Which biaxial strain in the (010) plane gives AlGa3O6 (Cm) a minimum direct gap of 2.90 eV? We accept any result within 0.01 eV. To find out, we run PBEsol calculations in VASP 6.6.1. Keep in mind that only a few settings are available. They are -2.25, -1.5, -0.75 and 0 %.

The first run is at -2.25 %. It gives 2.98 eV. The first run sat at one end of the range of settings, and its result came out too high. That leaves settings on one side only. The next run, at -1.5 %, gives 2.93 eV. From the last two runs, a linear estimate gives about -1.05 %. The nearest available setting is -0.75 %. It yields 2.88 eV. No setting hits the target this time. The neighbours -1.5 % and -0.75 % give results on either side of 2.90 eV. Neither is within the tolerance. The nearer one is -0.75 %, at 2.88 eV. If we join the two results with a straight line, it reaches the target at about -1.05 %.